## Screening sheets that contain sulfur for a wanted electron affinity

Which of 13 sheets that contain sulfur has an electron affinity of 4.51 eV, within 0.02 eV? To answer this, candidates are calculated one after another with HSE03 in VASP 6.6.1. All structures used here had first been relaxed with PBEsol. Values of band gap from earlier calculations are collected for all candidates in the following table.

| candidate | band gap (eV) |
|---|---|
| Sn3S2O4 | 3.8 |
| Sn3Se2S2O2 | 2.3 |
| CoPS4 | 1.9 |
| ZrTi3Se4S4 | 0.2 |
| Zr2Hf4Se7S5 | 1.2 |
| ZrHf3Se7S | 1.0 |
| Sn3Se4S2 | 1.6 |
| CrPS4 | 1.9 |
| HfS3 | 1.7 |
| ZrPtSe2S2 | 0.9 |
| HfSeS | 1.2 |
| ZrHf2S6 | 1.7 |
| Sb4Se5S | 1.4 |

Earlier results for sheets that contain sulfur show that those with a larger band gap mostly have a smaller electron affinity. This was used to guide the choice of the next candidate. For the first candidate, Sn3S2O4, the result is 4.37 eV. Too low, so a crystal with a smaller band gap is tried: Sn3Se2S2O2, at 2.3 eV, which gives 4.45 eV. Because this is too low, we move to a smaller band gap and calculate CrPS4, whose band gap is 1.9 eV. This gives 4.52 eV. The search stopped here, since this crystal gives the required value within the tolerance.